Calculations with PBE in VASP locate the biaxial strain in the (0001) plane that brings the volume per atom of Ni4Pt (R-3m) to 12.015 Å³, within 0.030 Å³. Results are available solely for -2, -1, 0, +1 and +2 %.

The search starts at 0 %, with 12.162 Å³. The result is too high, and because stretching a crystal usually gives it more volume, the correction points toward -2 %. The run there gives 11.846 Å³. A linear estimate places the target at about -0.9 %. The run at the nearest setting, -1 %, yields 12.004 Å³. This meets the target within the tolerance and concludes the search.

All runs are summarized below in the order in which they were carried out.

```
strain (%)	volume per atom (Å³)
0	12.162
-2	11.846
-1	12.004
```